Finding the pressure at which CoAg (R-3m) reaches a wanted change in volume per atom

At which pressure does the change in volume per atom of CoAg (R-3m) reach −1.888 %, within 0.200 %? We answer this with EAM calculations in LAMMPS. Runs can be performed at 3, 6, 9 and 12 GPa, but not at any intermediate setting.

We start at 9 GPa, which gives −5.180 %. Too low so far. To see which way to move, we add a run at 12 GPa, giving −6.676 %. By a linear estimate the target lies near 2.4 GPa. The nearest setting we can use is 3 GPa, which gives −1.862 %. The result falls within the tolerance, and no further runs are needed.